## SrSn2As2 (R-3m): density controlled by biaxial strain in the (0001) plane

The aim was to find the biaxial strain in the (0001) plane for which the density of SrSn2As2 (R-3m) equals 5.832 g/cm³ within 0.010 g/cm³. All runs used PBEsol in VASP. Calculations are available only at the following settings: -1.6, -0.8, 0, +0.8 and +1.6 %.

We began at 0 %, which yields 5.814 g/cm³.

It is known that stretching a crystal usually lowers its density. As the value so far was too low, the search moved to −0.8 %, where the result was 5.864 g/cm³. Although the target of 5.832 g/cm³ is bracketed by the results at the adjacent settings −0.8 % and 0 %, neither result lies within the tolerance. Of the two, 0 % comes closest, giving 5.814 g/cm³. Interpolating linearly between them places the target near −0.29 %.